The task is to determine the biaxial strain in the (0001) plane that brings the volume per atom of InAs (wurtzite) to 27.37 Å³, allowing a deviation of 0.08 Å³. Each run is a PBEsol calculation in Quantum ESPRESSO 7.5. Consider only -2, -1, 0, +1 and +2 %, since runs at any other setting are not possible here.

A first calculation at 0 % gives 28.20 Å³. The value so far is too high. Since stretching a crystal usually gives it more volume, the next setting is -2 %. It gives 27.41 Å³. The result is within the tolerance of the target value, so no further run is needed. The search took two runs.